We sought the pressure at which the lattice parameter a of Co4NiGe (P-6m2) reaches 3.9306 Å, within 0.0020 Å, using PBEsol calculations in GPAW. Runs can be performed at 0, 2.5, 5 and 7.5 GPa, and at no other setting.

At 0 GPa, the first calculation gave 3.9575 Å. So far the result is too high. It is known that pressure usually shortens the lattice parameters. The search therefore moves to 2.5 GPa. There the value is 3.9440 Å. Drawing a straight line through the last two results gives about 5.0 GPa for the target. The closest setting available, 5 GPa, gave 3.9313 Å. This lies within the tolerance of the target value. No further runs are needed.